We look for the biaxial strain in the (0001) plane at which Ge2Sb2Te5 (P-3m1) has a volume per atom of 30.6 Å³, within 0.1 Å³, using rev-vdW-DF2 calculations in VASP. Calculations are available only at the following settings: 0, +1.5, +3 and +4.5 %.

The search begins at 0 %, with a result of 30.1 Å³. So far the result is too low. It is known that stretching a crystal usually gives it more volume. The search therefore continues with +1.5 % and obtains 30.6 Å³. Here the result meets the tolerance, and the search ends.